Setting the isotopically pure lattice thermal conductivity at 300 K of BP (zinc blende) by adjusting the strain along [111] under uniaxial stress

This search targets an isotopically pure lattice thermal conductivity at 300 K of 552.39 W/(m K) (within 3.00 W/(m K)) for BP (zinc blende) by varying the strain along [111] under uniaxial stress. All runs use PBEsol in GPAW. Only the settings -1, -0.5, 0, +0.5 and +1 % could be computed, so the answer has to be chosen from among them.

A first calculation at 0 % results in 565.67 W/(m K). This is too high, and a single run does not show which direction to take, so I run a second calculation at -0.5 %. It gives 581.07 W/(m K).

The last two runs, joined by a straight line, put the target at roughly +0.43 %. At +0.5 %, the nearest available setting, I find 550.58 W/(m K). This is close enough to 552.39 W/(m K) to meet the tolerance, and I stopped there.